## Screening crystals of space group Cc for a given transverse speed of sound

We searched 13 crystals of space group Cc for one with a transverse speed of sound of 2.343 km/s, to within 0.090 km/s. Candidates were calculated one after the other with PET-OMat-S in UPET 0.3.1. For each candidate, the volume per atom is already known from earlier calculations, as listed below.

| candidate | volume per atom (Å³) |
|---|---|
| BeCd2Se3 | 24.9 |
| PdPt3Si4 | 15.3 |
| NbGaBi | 22.1 |
| AlAgSeS | 23.3 |
| AlGaS3 | 22.7 |
| ZnSnAsP | 24.7 |
| AlGaSe3 | 26.2 |
| Si3GeC2 | 13.4 |
| Mg2VAlO6 | 11.8 |
| NbInBi | 24.1 |
| AlInBSb3 | 27.6 |
| CdAgAsS3 | 23.6 |
| NbAlBi | 22.2 |

For crystals of space group Cc, earlier results indicate that the transverse speed of sound is mostly lower where the volume per atom is larger. The choice of candidates follows this trend.

For the first candidate, NbGaBi, the calculation yields a transverse speed of sound of 2.115 km/s. This is below the target, so we turned to Si3GeC2, whose volume per atom of 13.4 Å³ is smaller. Its result is 5.506 km/s. This is too high, so the next candidate should have a larger volume per atom. We chose PdPt3Si4, with a volume per atom of 15.3 Å³, which gives 2.394 km/s. This crystal therefore meets the requirement, and no further candidates need to be calculated.